**Crystals of space group P4/nmm that contain oxygen: matching a target volume per atom**

Which of 13 crystals of space group P4/nmm that contain oxygen has a volume per atom of 17.02 Å³, within 0.20 Å³? Each candidate is calculated in turn. The calculations use PBE+U in VASP.

For all candidates, the mean atomic mass is known in advance. The values follow.

| candidate | mean atomic mass (u) |
|---|---|
| Mg2CrGeO5 | 28 |
| Na2VGeO5 | 28 |
| NaNi2BiO4 | 52 |
| Mn2AgBiO4 | 61 |
| VAg2SiO5 | 42 |
| Ni3SiO5 | 32 |
| Sr2MnO3F | 42 |
| Ba2MnO3F | 57 |
| Ca2FeO3F | 29 |
| Na2MnGeO5 | 28 |
| LiLaMnO4 | 38 |
| Ca2MnO3F | 29 |
| Mn2CdGeO5 | 42 |

Earlier results for crystals of space group P4/nmm that contain oxygen show a trend. Those with a higher mean atomic mass mostly have a larger volume per atom. This guides the choice. The rule applies only to crystals of space group P4/nmm that contain oxygen.

The first candidate is Ni3SiO5. Its volume per atom comes out at 10.52 Å³. This lies below the target. The search moves to a higher mean atomic mass. The candidate is Mn2AgBiO4 (61 u), and it gives 17.13 Å³. It matches the target of 17.02 Å³. The search stops after two runs.